### The band gap of AlGaSeS (P3m1) as a function of biaxial strain in the (0001) plane

The target is a band gap of 1.898 eV for AlGaSeS (P3m1), within 0.010 eV. We calculate with G0W0@PBE in VASP to locate the biaxial strain in the (0001) plane that gives it. The structures come from a prior relaxation with PBE+D3(BJ). Runs are available at -1.2, 0, +1.2 and +2.4 % and at no other setting.

A first calculation at 0 % gives 2.056 eV. The value lies above the target. With only one run, the direction is unclear, so a second run at +1.2 % follows and gives 1.978 eV. A straight line through the last two runs reaches the target at about +2.4 %. The nearest available setting, +2.4 %, gives 1.893 eV. With this the search reaches 1.898 eV within the tolerance and stops.